Which of 13 crystals that contain silicon has a bulk modulus of 149 GPa, within 6 GPa? The bulk modulus is calculated with PET-OMAD-S in UPET, one candidate at a time.

Known values of the volume per atom, from earlier calculations:

| candidate | structure | volume per atom (Å³) |
|---|---|---|
| SiSn | P6_3/mmc | 26.8 |
| Si7Ge3 | R3m | 20.8 |
| HfTiSi4N8 | Pm | 11.8 |
| LiAg2Si | Heusler | 14.7 |
| SiPb2C | Cm | 21.3 |
| SiS2 | P3_221 | 21.0 |
| AlAgSiTe2Se2 | C2 | 26.7 |
| V10SiPbB4 | I422 | 11.7 |
| MoSiGe | Pmc2_1 | 14.7 |
| Si8Ge3C | Cm | 19.7 |
| Si3Ge3PbC | P3m1 | 20.5 |
| ZrTa3Si2Ge2 | Fmmm | 16.5 |
| HfTiSi2Ge2 | C2 | 15.7 |

Earlier results for crystals that contain silicon suggest that a larger volume per atom usually comes with a lower bulk modulus. The search uses this.

First: ZrTa3Si2Ge2. Result: 164 GPa. Above the target. Si3Ge3PbC has a larger volume per atom, 20.5 Å³, and gives 76 GPa. Too low. Next comes Si8Ge3C, with a smaller volume per atom of 19.7 Å³. Result: 83 GPa. The search for 149 GPa ends without a match. Results so far and the search rule point to a volume per atom between 16.5 Å³ and 19.7 Å³. None of the remaining candidates lies there. Of all three runs, the one for ZrTa3Si2Ge2 came closest, at 164 GPa.